### Selection from crystals that contain carbon by volume per atom

Among 9 crystals that contain carbon, one with a volume per atom of 33.14 Å³, within 0.60 Å³, was to be found. Candidates were calculated one at a time with PBE in VASP 6.6.1. For each candidate, the mean atomic mass, which was known beforehand, is given in the following table.

```
candidate	structure	mean atomic mass (u)
Si13C3	P1	25.1
Al3C2	P6_3/m	21.0
TiC3	Fm-3m	21.0
Rb2AuPtC6N6	Fm-3m	44.9
LiLuC	P4/mmm	64.6
Sn3C2	P6/mmm	76.0
Ba2C	P6mm	95.6
B7C	Fm-3m	11.0
Mg3C	Fm-3m	21.2
```

The candidates were chosen with the help of earlier results for crystals that contain carbon, in which a higher mean atomic mass mostly goes together with a larger volume per atom. The first candidate taken was Al3C2, and its volume per atom came out as 12.35 Å³. Too low a result was obtained, and the next candidate, Ba2C, was picked for its higher mean atomic mass of 95.6 u. Its result is 33.13 Å³. With this value the target of 33.14 Å³ is reached within the tolerance, and this crystal was taken as the answer after two runs.